# Finding the pressure that gives V3MoO8 (Cm) a target lattice parameter a

This search looks for the pressure that brings the lattice parameter a of V3MoO8 (Cm) to 11.5868 Å, to within 0.0300 Å, using LDA calculations in the unnamed plane-wave code. Runs are available only at the following settings: 0, 3, 6, 9 and 12 GPa.

A first calculation at 12 GPa gives 11.4933 Å. It is known that pressure usually shortens the lattice parameters. As the value so far is too low, 9 GPa is the appropriate next setting. It yields 11.5779 Å. That lies within the tolerance, which ends the search.